The mean nearest-neighbour distance of W2Mo (Cmme) should reach 2.728 Å, within 0.001 Å. The biaxial strain in the (001) plane needed for this is found by PET-MAD-S 1.6 calculations in UPET 0.3.1. The available settings are limited to 0, +1.2, +2.4 and +3.6 %.

The run at 0 % comes first and gives 2.740 Å. With the value of the first run too high at the extreme setting, the search can proceed in one direction only. It continues with +2.4 %, giving 2.728 Å. With the target of 2.728 Å met within tolerance, no further run is needed. The search took two runs.